Target: minimum direct gap of SiGeN2O (Cm) equal to 3.443 eV, tolerance 0.020 eV. Variable: strain along [010] under uniaxial stress. Method: PBE. Program: GPAW. Runs are available only at the following settings: -3, -1.5, 0, +1.5 and +3 %.

At 0 %, the calculated value is 3.313 eV. This is below the target. One run does not show in which direction to move, so a second run is made at −3 %. It gives 3.448 eV. This value lies within the tolerance around the target of 3.443 eV, so the search stops here. An interpolated estimate for reaching exactly 3.443 eV is −2.89 %.